### Selecting from crystals that contain aluminium by effective hole mass

Target: an effective hole mass of 2.264 mₑ, within 0.070 mₑ, among 12 crystals that contain aluminium. Candidates are run one by one with PBEsol in CP2K.

Candidates and their band gap, known from earlier calculations:

```json
[
  {"candidate": "Al4GaSb5 (I-4)", "band gap (eV)": 0.94},
  {"candidate": "AlGaAg2Te4 (I-4)", "band gap (eV)": 0.53},
  {"candidate": "BaTiAl2O6 (I-42m)", "band gap (eV)": 1.44},
  {"candidate": "ScAl2InS6 (R3)", "band gap (eV)": 1.87},
  {"candidate": "YAlN2 (C2)", "band gap (eV)": 1.85},
  {"candidate": "Sc3AlO6 (Cm)", "band gap (eV)": 3.67},
  {"candidate": "Sc2AlGaN4 (P2/m)", "band gap (eV)": 1.06},
  {"candidate": "MgAl4HgO8 (F-43m)", "band gap (eV)": 2.39},
  {"candidate": "Sc4AlGaN6 (C2/m)", "band gap (eV)": 0.61},
  {"candidate": "Al4N3F3 (C2)", "band gap (eV)": 2.90},
  {"candidate": "Al4GaN5 (I-4)", "band gap (eV)": 3.23},
  {"candidate": "Al2InAsP2 (I-4m2)", "band gap (eV)": 1.46}
]
```

Earlier results for crystals that contain aluminium show that those with a larger band gap mostly have a larger effective hole mass. This guides the choice here.

First: Sc2AlGaN4, with an effective hole mass of 0.582 mₑ. Below the target. A larger band gap is tried with Al4GaN5 (3.23 eV), which gives 0.603 mₑ. That is too low, so a crystal with a larger band gap is next: Sc3AlO6, at 3.67 eV. It gives 2.281 mₑ. That matches the target of 2.264 mₑ, so this is the crystal sought. The search ends after three runs.